Search among crystals that contain oxygen for a wanted band gap

We searched 12 crystals that contain oxygen for one with a band gap of 2.93 eV, within 0.10 eV, calculating the band gap of each candidate in turn with LDA in the unnamed code. The following table lists the mean atomic mass, already known for each candidate.

\begin{tabular}{lr}
\hline
candidate & mean atomic mass (u) \\
\hline
SrTaNO2 (Pm) & 63 \\
LiGaO2 (R-3m) & 27 \\
SnO2 (Pa-3) & 50 \\
WO3 (P4/ncc) & 58 \\
In2O3 (Ia-3) & 56 \\
TiO2 (anatase) & 27 \\
H6C2SO (P2\_1/c) & 8 \\
CaO (rock salt) & 28 \\
Cs2O (R-3m) & 94 \\
SrLaAlO4 (I4mm) & 45 \\
SiO2 (Fd-3m) & 20 \\
SnO2 (Pbcn) & 50 \\
\hline
\end{tabular}

Among crystals that contain oxygen, earlier results indicated that the band gap was mostly smaller where the mean atomic mass was higher. The search was guided by this.

H6C2SO was taken first, and its band gap came out at 3.84 eV.

With the result too high, we chose SiO2, whose mean atomic mass of 20 u was higher. Its calculation gave 5.33 eV.

With SiO2, the result moved away from the target although the rule of thumb suggested otherwise, so the mean atomic mass was not the only factor at work. The search continued. Because the last result was too high, In2O3, with a higher mean atomic mass of 56 u, was calculated next and gave 1.16 eV.

A linear estimate based on the last two results gave a mean atomic mass of about 41 u. SrLaAlO4, with 45 u, came nearest of the candidates left and gave 2.94 eV.

This was the crystal we had been looking for, and the search ended there.